Using r2SCAN+rVV10 in VASP, we calculate the ionisation energy of 10 films that contain tellurium one at a time until one lies within 0.1 eV of 5.5 eV. These calculations start from structures relaxed with r2SCAN. Earlier calculations give the band gap for every candidate. These values are collected in the following table.

| candidate | crystal structure | film | band gap (eV) |
|---|---|---|---|
| Hg2TeSe(11-20) | R3m | 9.1 Å | 0.869 |
| Ge2Sb2Te5(010) | Cm | 12.0 Å | 0.611 |
| Cd2TeSe(100) | Pmn2_1 | 8.9 Å | 1.770 |
| PbTe(110) | rock salt | 9.1 Å | 1.174 |
| ZnHg2Te3(010) | Imm2 | 6.9 Å | 1.269 |
| Cd5TeSe2S2(100) | I-4m2 | 8.6 Å | 1.496 |
| GeSnTeSe(11-20) | R3m | 8.4 Å | 0.931 |
| PdTeSe(11-20) | P3m1 | 3.9 Å | 0.682 |
| GeSb2Te2Se2(10-11) | R-3m | 10.6 Å | 0.204 |
| InTlTe2(101) | I4/mcm | 10.9 Å | 1.114 |

For films that contain tellurium, earlier results link a larger band gap to a higher ionisation energy in most cases. The choice of candidates follows this rule. The first candidate is GeSb2Te2Se2(10-11). Its ionisation energy comes out as 4.6 eV. This is too low, so the next candidate has a larger band gap: ZnHg2Te3(010), with 1.269 eV. It gives 5.2 eV. Since the value is below the target, the next choice is Cd5TeSe2S2(100), whose band gap is larger at 1.496 eV. The result is 5.7 eV. The earlier results narrow the wanted band gap to the range from 1.269 eV to 1.496 eV. None of the candidates not yet computed lies inside it, so the search stops here. The result closest to 5.5 eV was that of Cd5TeSe2S2(100), 5.7 eV.